The minimum optical phonon frequency of FeNi (P4/mmm) as we varied the strain along [001] under uniaxial stress

We wanted to find the strain along [001] under uniaxial stress at which FeNi (P4/mmm) had a minimum optical phonon frequency of 204 cm⁻¹, give or take 1 cm⁻¹. For that we ran EAM in LAMMPS 22 Jul 2025. Only the settings -1.6, -0.8, 0, +0.8 and +1.6 % are admissible for the calculations.

The first run, at 0 %, gave 200 cm⁻¹. The value so far was too low. One point could not tell us the direction, so a second run at +1.6 % was needed, and it gave 192 cm⁻¹. Joining the last two results with a straight line pointed to about -0.80 % for the target. The run at -0.8 %, the nearest available setting, gave 204 cm⁻¹. This was close enough to 204 cm⁻¹, so no further runs were needed.